Among 11 crystals that contain silicon, I look for a density of 2.637 g/cm³ within 0.200 g/cm³. Each candidate is calculated in turn with PBE in the unnamed plane-wave code.

The mean atomic mass is already known for every candidate and is listed below.

| candidate | structure | mean atomic mass (u) |
|---|---|---|
| HfTiSi2 | Pmc2_1 | 71 |
| Y2Si2O7 | C2/m | 31 |
| Ca3SiSe | P3m1 | 45 |
| Ta4Si3C | Pm-3m | 103 |
| Ta2Si3Ge3C2 | R3m | 69 |
| Si5Ge3 | P-43m | 45 |
| BaSr3Si8 | R32 | 52 |
| SiGeO4 | C2 | 27 |
| Zr2NbSiO8 | Cmmm | 36 |
| CdSiO3 | Cm | 38 |
| FeSi | P6/mmm | 42 |

I guide the selection by a trend seen in earlier results for crystals that contain silicon: a higher mean atomic mass mostly comes with a higher density.

The first candidate is HfTiSi2, for which I obtain 7.265 g/cm³. Too high. A crystal with a lower mean atomic mass comes next, namely SiGeO4 at 27 u, which gives 2.826 g/cm³. The value agrees with 2.637 g/cm³ within the tolerance, so this crystal is the answer to the search.